**Screening crystals of space group P-3m1 for a chosen Debye temperature**

I looked among 13 crystals of space group P-3m1 for a Debye temperature of 582 K, within 20 K. The Debye temperature was calculated for one candidate after another, with PBEsol in VASP.

I start from the volumes per atom obtained in earlier calculations, which the table below gives for each candidate.

| candidate | volume per atom (Å³) |
|---|---|
| ZrNbC2 | 12.464 |
| NiAgSn2 | 19.313 |
| Be2CdN2 | 8.862 |
| LuMg3Sc2 | 23.379 |
| BaCd2Sb2 | 31.601 |
| BaCaLi2Bi2 | 28.368 |
| PdPtTe4 | 24.091 |
| Ti2O3 | 10.902 |
| K3NaS2O8 | 14.495 |
| Ba3SeS2 | 32.813 |
| MgNi2O3 | 9.063 |
| Sr3ZrTi2O9 | 12.551 |
| Y2Se3 | 25.807 |

For crystals of space group P-3m1, earlier results indicate that a larger volume per atom mostly goes with a smaller value of Debye temperature, and I chose the candidates with this in mind.

A first run for Y2Se3 gives 188 K.

Too low, so I looked for a smaller volume per atom and took Be2CdN2 (8.862 Å³). The result is 569 K.

So this is the crystal that the search was meant to find, reached after two runs.